## Matching a desired Young's modulus within crystals of space group R-3m

To find which of 8 crystals of space group R-3m has a Young's modulus of 47.4 GPa within 7.0 GPa, calculations with MACE-MPA-0 in MACE were carried out candidate by candidate.

For each candidate, the mean nearest-neighbour distance is known from previous calculations and is shown in the table below.

| candidate | mean nearest-neighbour distance (Å) |
|---|---|
| BaAu4As2 | 2.7875 |
| Mg4CdO5 | 2.1574 |
| Al2NiB6 | 1.9100 |
| MgZnO2 | 2.1357 |
| Mg6ZnS7 | 2.5930 |
| Ta5Nb3C8 | 2.2337 |
| Rh3Pb2Te2 | 2.7301 |
| CaAg4As2 | 2.7724 |

Earlier results for crystals of space group R-3m show that those with a larger mean nearest-neighbour distance mostly have a lower Young's modulus. This relation was used to guide the choice of candidates.

The first candidate is Al2NiB6, whose Young's modulus was calculated as 142.6 GPa. This result is too high, so a candidate with a larger mean nearest-neighbour distance was taken next: MgZnO2, with a mean nearest-neighbour distance of 2.1357 Å. It gave 197.6 GPa. Against the rule of thumb, MgZnO2 led away from the target. The mean nearest-neighbour distance is thus not the sole factor, and further candidates were considered. As the value exceeded the target, Mg6ZnS7, whose mean nearest-neighbour distance is larger at 2.5930 Å, was calculated next and gave 108.6 GPa. The target having been exceeded, CaAg4As2 was chosen for its larger mean nearest-neighbour distance of 2.7724 Å. Its calculation gave 52.0 GPa. With this, the sought crystal was found after four runs in total.